Suppose we need the mean nearest-neighbour distance of Al8Ni2PtRu (C2) to be 2.5004 Å, within 0.0006 Å. Calculations with PET-OMAD-S in UPET tell us which shear strain between [010] and [100] achieves this. Calculations are available only at the following settings: 0, +1.12, +2.25 and +3.38 %.

We begin at 0 % and obtain 2.5018 Å.
Starting at the limit of the range, the first run gave too high a value. The remaining settings all lie on one side of it. Of these, +1.12 % comes next. Its run gives 2.5000 Å.
With that, the target is met within the tolerance, and the search ends.